### Screening crystals of space group Pm-3m by Debye temperature

To find a crystal with a Debye temperature of 409.80 K (within 10.00 K) among 11 crystals of space group Pm-3m, I ran PET-OMAD-S calculations in UPET 0.3.1, one candidate after another.

The table below lists each candidate together with its mean atomic mass, known beforehand.

| candidate | mean atomic mass (u) |
|---|---|
| SrPb3S4 | 105 |
| KNa3Br4 | 53 |
| Ca4SeO3 | 36 |
| Ta3AlC | 116 |
| CaPb3Te4 | 147 |
| NiIr3Si8 | 72 |
| K3NaH4 | 18 |
| YRh3B | 82 |
| Ca4SO3 | 30 |
| LuRh3B | 99 |
| Sr3CaF8 | 38 |

Among crystals of space group Pm-3m, a higher mean atomic mass usually goes with a lower Debye temperature, at least in earlier results. That steered which candidates I picked. I started with Ta3AlC, which came out at 288.97 K. The value falls short, which calls for a lower mean atomic mass. NiIr3Si8, with 72 u, gave 319.78 K. Too low, so I moved to a crystal with a lower mean atomic mass, namely Sr3CaF8 (38 u), which gave 400.63 K. This crystal fits the target, so no further candidates needed checking.